At which biaxial strain in the (0001) plane does the volume per atom of TiNiO3 (R-3) reach 10.57 Å³, within 0.03 Å³? We answer this with a series of rigid-ion Morse calculations in LAMMPS. Runs were possible at -2.4, -1.2, 0, +1.2 and +2.4 % and at no other settings, which limits the question to these points.

At 0 %, the initial run gives 10.39 Å³. The value so far was too low. Because stretching a crystal usually gives it more volume, the next run used +2.4 %, which gave 10.75 Å³. A straight line through the last two runs reaches the target at about +1.2 %. The nearest available setting is +1.2 %, which gives 10.57 Å³. The value is therefore acceptable, and the search concludes after three runs in total.